Problem: which of 12 crystals that contain lithium has a formation energy of -0.8637 eV/atom, within 0.0800 eV/atom? The formation energy is calculated with PBE in CP2K 2026.2, one candidate at a time. Earlier calculations give the following values of mean nearest-neighbour distance for the candidates.

| candidate | mean nearest-neighbour distance (Å) |
|---|---|
| KLiTa2O6 (R3) | 2.02 |
| Li2SnPb (Heusler) | 3.07 |
| Li2ZnSnS4 (I-42m) | 2.40 |
| LiCuBrCl (R3m) | 2.39 |
| LiNbO3 (R-3c) | 2.00 |
| LiCdAsO4 (I-4) | 1.84 |
| Li3AuO (Pm-3m) | 2.15 |
| LiTaO3 (R-3) | 1.96 |
| Cs2LiInI6 (P4/mmm) | 3.19 |
| LiSnTeSe (R3m) | 2.87 |
| LiBiSe2 (P4mm) | 2.71 |
| Li4YVO6 (C2) | 1.99 |

Guide for the choice: in earlier results for crystals that contain lithium, the formation energy is mostly higher where the mean nearest-neighbour distance is larger.

The first candidate is Li3AuO, with a formation energy of -1.1979 eV/atom.

Since the value is too low, the search moves to a larger mean nearest-neighbour distance. The choice is LiCuBrCl (2.39 Å), which gives -1.0757 eV/atom.

A straight line through the last two results puts the target at a mean nearest-neighbour distance of about 2.81 Å. Of the crystals left, LiSnTeSe comes nearest (2.87 Å) and gives -0.6024 eV/atom.

From the last two results, a linear estimate points to a mean nearest-neighbour distance of about 2.61 Å. Of the remaining crystals, LiBiSe2, at 2.71 Å, is nearest. It gives -0.6616 eV/atom.

Since the value is too high, the search moves to a smaller mean nearest-neighbour distance. The choice is Li2ZnSnS4 (2.40 Å), which gives -0.8933 eV/atom.

The search therefore ends here, after five runs, with the crystal that reaches -0.8637 eV/atom.